## SnTe (rock salt): finding the pressure that gives a chosen shortest interatomic distance

Goal: find the pressure at which SnTe (rock salt) has a shortest interatomic distance of 3.183 Å (±0.009 Å). All runs used PBE in the unnamed plane-wave code. Runs are only available at -2, -1, 0, 0.9, 2.1, 15, 22.5 and 30 GPa.

A first run at -1 GPa gives 3.233 Å. Pressure usually brings the atoms closer together. With the current value too high, that points to 0 GPa, and the run there gives 3.205 Å. Drawing a straight line through the last two results gives about 0.79 GPa. At 0.9 GPa, the closest setting, the result is 3.182 Å. Close enough to 3.183 Å, so that ends the search after three runs.